**Picking one of the crystals that contain magnesium by its minimum direct gap**

We have 16 crystals that contain magnesium. We want one with a minimum direct gap of 1.31 eV, give or take 0.20 eV. Each candidate is calculated in turn, using HSE06 in VASP.

The table below lists the volume per atom for each candidate. These values come from earlier calculations.

```
candidate                  volume per atom (Å³)
MgO (rock salt)                             9.3
KMgF3 (cubic perovskite)                   12.8
Mg2AlCuTe4 (I-42m)                         30.6
MgBe2As2 (P-3m1)                           15.8
MgSnO3 (cubic perovskite)                  12.6
MgSc2O4 (R3m)                              12.2
NaMg4As2P (P4/mmm)                         23.5
MgBeCd2Te4 (P3m1)                          31.6
MgZnTe2 (Pmc2_1)                           31.4
MgZnS2 (Pmc2_1)                            21.3
LuMgNO (P4/mmm)                            12.0
Mg3CdTe4 (P-43m)                           34.1
MgHg2Te3 (P3m1)                            34.8
Mg3Hg2Se5 (I-4m2)                          27.5
Mg3SbN (Pm-3m)                             16.3
RbMg4As2P (P4/mmm)                         25.4
```

Among crystals that contain magnesium, a larger volume per atom mostly goes with a smaller minimum direct gap. This guides our choice.

1. We start with LuMgNO. The result is 2.14 eV.
2. Too high, so the next pick has a larger volume per atom. That is MgBe2As2, at 15.8 Å³, and it comes out at 3.22 eV.
3. Against expectation, MgBe2As2 moved us away from the target. The volume per atom does not settle everything. We continue the search. Since the value exceeds the target, the next candidate should have a larger volume per atom. This is NaMg4As2P, at 23.5 Å³, which yields 1.73 eV.
4. From a straight line through the last two results, we expect the target near a volume per atom of 25.7 Å³. Among those left, RbMg4As2P is nearest, with 25.4 Å³. There we get 2.05 eV.
5. With RbMg4As2P, we got further from the target, not closer. The rule of thumb failed here. Other factors matter besides the volume per atom. The search continues. Since the value exceeds the target, the next candidate should have a larger volume per atom. This is Mg3Hg2Se5, at 27.5 Å³, which yields 1.44 eV.

This crystal is the one we were looking for.